Picking a candidate from crystals that contain iron by transverse speed of sound

Which of these 14 crystals that contain iron has a transverse speed of sound of 2.24 km/s, to within 0.02 km/s? We find out by calculating candidates one after another with EAM in LAMMPS.

We already have the volume per atom of every candidate from earlier calculations. The table sums it up.

| candidate | structure | volume per atom (Å³) |
|---|---|---|
| Fe2CoPd | P2/m | 12.4 |
| Fe3CoNi8 | Pmmm | 11.1 |
| Fe3Co3Ni2 | P2/m | 11.3 |
| Fe6Co5Ni | Pmmm | 11.4 |
| Fe4Co3Pd | Cmmm | 11.8 |
| FeCoNi | Imm2 | 11.2 |
| FeCo2Cu | P4/mmm | 11.4 |
| FePt2Mo | P4/mmm | 14.3 |
| FeNi6Pt | P4/mmm | 11.2 |
| Fe2Co3Ni3 | P-4m2 | 11.2 |
| Fe2Ni4PdPt | Pmmm | 11.9 |
| Fe3Ni2Pd | C2/m | 12.0 |
| Fe3Ni5 | Pm | 11.2 |
| FeCo6Pt | P4/mmm | 11.5 |

The choice is guided by earlier results for crystals that contain iron, where a larger volume per atom usually came with a lower transverse speed of sound. For the first candidate, Fe6Co5Ni, the transverse speed of sound is 2.76 km/s. That is too high, so we move to a crystal with a larger volume per atom: Fe3Ni2Pd, at 12.0 Å³. It gives 2.22 km/s. The search is done, since this crystal is the match. Total: two runs.